**Share of Pt replaced by Ir as a means of setting the density of Pt (fcc)**

Using VASP 6.6.1 at the PBEsol level, we search for the share of Pt replaced by Ir at which the density of Pt (fcc) equals 21.83 g/cm³ within 0.06 g/cm³. Runs could be performed exclusively at 0, 25, 50, 75 and 100 %, and no intermediate settings were considered.

At 0 %, the first result is 21.57 g/cm³.

A result that is too low at the outermost setting leaves only one direction open. The subsequent run therefore used 50 %, for which the value was 22.11 g/cm³.

The straight line through the preceding two runs meets the target at roughly 24 %. At the nearest available setting, 25 %, the result is 21.84 g/cm³.

The result agrees with the target of 21.83 g/cm³ within the tolerance, which concludes the search.